The aim is to find which of 10 antimony-doped crystals that contain arsenic has a substitution energy of 2.3 eV, within 0.1 eV. The substitution energy is calculated with PET-OMAD-S in UPET, one candidate at a time. The change in volume per atom of each candidate is known from earlier calculations:

```
candidate    crystal structure                      defect  change in volume (%)
Sn4As3P                  Pm-3m  Sb-doped, cell of 32 atoms                   0.2
GaIn2As3                  P3m1  Sb-doped, cell of 36 atoms                   1.2
Nb4As3P                     Cm  Sb-doped, cell of 48 atoms                   1.3
Ta4As3P                     C2  Sb-doped, cell of 32 atoms                   1.4
MoSiAs                  P4/nmm  Sb-doped, cell of 24 atoms                   3.3
Al2Ga2AsPN2                 P2  Sb-doped, cell of 32 atoms                   2.4
Ga4AsP3                  P-43m  Sb-doped, cell of 32 atoms                   1.5
In2AsP                   P-4m2  Sb-doped, cell of 32 atoms                   1.3
Cu3AsS4                 Pmn2_1  Sb-doped, cell of 32 atoms                   2.5
Mg2Si2AsP3                  C2  Sb-doped, cell of 64 atoms                   0.7
```

In antimony-doped crystals that contain arsenic, earlier results link a larger change in volume per atom mostly to a higher substitution energy. This trend guides which candidate comes next.

We start with Sb-doped Mg2Si2AsP3, which gives 0.7 eV. This is too low, so a crystal with a larger change in volume per atom is next: Sb-doped Cu3AsS4, at 2.5 %. It gives 1.4 eV. The result is too low. Next is Sb-doped MoSiAs, whose change in volume per atom is larger (3.3 %), giving 2.3 eV. The result is within tolerance, and the search ends with this crystal after three runs.